## The formation energy of crystals of space group R-3m and the search for a target value

This section describes a search among 10 crystals of space group R-3m for a formation energy of -1.488 eV/atom, allowing 0.060 eV/atom. Candidates are calculated one at a time with PBEsol in SIESTA. Before the search begins, the mean atomic mass is known for all candidates. The values are listed below.

| candidate | mean atomic mass (u) |
|---|---|
| Li4InCuSn2 | 55 |
| Mg2InN | 44 |
| Ag4Te3 | 116 |
| TaNbC2 | 74 |
| MgZn4O5 | 37 |
| Zr2Ti2C3N | 41 |
| VMn3Ag2O8 | 40 |
| Li4InAuSn2 | 72 |
| Li4InAgSn2 | 61 |
| AgInTe2 | 119 |

Earlier results for crystals of space group R-3m show that those with a higher mean atomic mass mostly have a higher formation energy. We use this to guide the choice among the candidates.

Starting with Li4InCuSn2, we obtain a formation energy of -0.256 eV/atom.

The result lies above the target, and we therefore turn to a crystal with a lower mean atomic mass: MgZn4O5, whose mean atomic mass is 37 u. It gives -1.763 eV/atom.

The linear estimate from the last two results is a mean atomic mass of about 40 u. Among the remaining crystals, VMn3Ag2O8, with 40 u, is nearest, and its value is -1.515 eV/atom.

This is close enough to the target of -1.488 eV/atom, so this is the crystal we set out to find.